This search looked for a crystal among 11 crystals that contain tantalum with a density of states near the Fermi level of 0.826 states/eV per atom, within 0.010 states/eV per atom. The density of states near the Fermi level was computed one candidate at a time, with HSE06 in the unnamed plane-wave code. The crystal structures used here had been relaxed beforehand with r2SCAN.

Before the search began, the mean atomic mass of each candidate was known. It is given below.

| candidate | structure | mean atomic mass (u) |
|---|---|---|
| TaW2Ge6 | C222 | 109.38 |
| TaNb4Mo5 | P4/mmm | 103.23 |
| Ta3Mo5 | Im-3m | 127.82 |
| Ta4W | I4/m | 181.53 |
| TiTaAlC | P-6m2 | 66.95 |
| Ta2AlC | P6_3/mmc | 100.22 |
| TaMo2 | P4/mmm | 124.28 |
| Zr2Ta2VN5 | P-6m2 | 66.53 |
| Zr2TaSiC4 | P3m1 | 54.94 |
| TaWSi2C4 | P3m1 | 58.63 |
| TaAlCu2 | P4/mmm | 83.76 |

For crystals that contain tantalum, earlier results had shown that a higher mean atomic mass mostly went with a higher density of states near the Fermi level. The next candidate was chosen with this in mind.

The first calculation was for Ta3Mo5, and the result was 0.418 states/eV per atom.

To bring the value up, a candidate with a higher mean atomic mass was needed. The choice was Ta4W, at 181.53 u, and its result was 0.820 states/eV per atom.

This matched the target of 0.826 states/eV per atom, and the search was stopped.